# Search among films that contain manganese for a given surface energy

The target was a surface energy of 2.07 J/m², within 0.08 J/m², among 13 films that contain manganese. Each candidate was calculated separately with PET-OMat-S in UPET 0.3.1.

Earlier calculations had already given the mean nearest-neighbour distance of every candidate. These values were as follows.

| candidate | crystal structure | film | mean nearest-neighbour distance (Å) |
|---|---|---|---|
| MnFeCo(100) | I4mm | 4.2 Å | 2.4216 |
| MnCo2(0001) | CdI2 type | 5.9 Å | 2.4109 |
| Mn2FeGe(100) | Ama2 | 8.2 Å | 2.5034 |
| MnCoSi(010) | Pnma | 5.4 Å | 2.3203 |
| Mn2RuGe(100) | Ama2 | 4.1 Å | 2.5408 |
| Mn2WB4(010) | Immm | 4.6 Å | 1.9451 |
| MnCoPb(11-20) | P6_3/mmc | 4.5 Å | 2.5507 |
| MnFe2Ni3(001) | P2/m | 12.2 Å | 2.4762 |
| MnFeGe4(100) | I422 | 11.7 Å | 2.4704 |
| MnSi(001) | P2_13 | 4.5 Å | 2.3485 |
| MnFe6(100) | C2/m | 13.1 Å | 2.4332 |
| CaMn2Pb2(100) | I4/mmm | 6.8 Å | 2.7818 |
| MnNi2Ge2(001) | Cmcm | 5.0 Å | 2.4066 |

Among films that contain manganese, a larger mean nearest-neighbour distance had mostly gone with a lower surface energy in earlier results, and the candidates were chosen accordingly.

Calculation began with MnCoSi(010), whose surface energy came out at 2.44 J/m². A result that high called for a larger mean nearest-neighbour distance. The next candidate, MnNi2Ge2(001), with a mean nearest-neighbour distance of 2.4066 Å, gave 0.84 J/m². A straight line through the last two results put the target at a mean nearest-neighbour distance of about 2.3403 Å. Of the remaining candidates, MnSi(001) (2.3485 Å) came nearest and gave 2.02 J/m². This was the crystal that had been looked for, and the search ended.